At which biaxial strain in the (001) plane does the maximum zone-centre phonon frequency without LO shift of Ca3BN3 (P4/mmm) reach 1706.1 cm⁻¹, within 1.0 cm⁻¹? We answer this with PBEsol calculations in Quantum ESPRESSO. We can only run the calculations at -3.6, -2.4, -1.2 and 0 %.

We start at 0 % and get 1698.5 cm⁻¹. The value from the first run, made at the extreme setting, is too low. With only one direction left, we take −1.2 % next. The result is 1706.4 cm⁻¹.

The result matches the target within the tolerance, so we stop here. Interpolated between the results, the setting for exactly 1706.1 cm⁻¹ is about −1.15 %.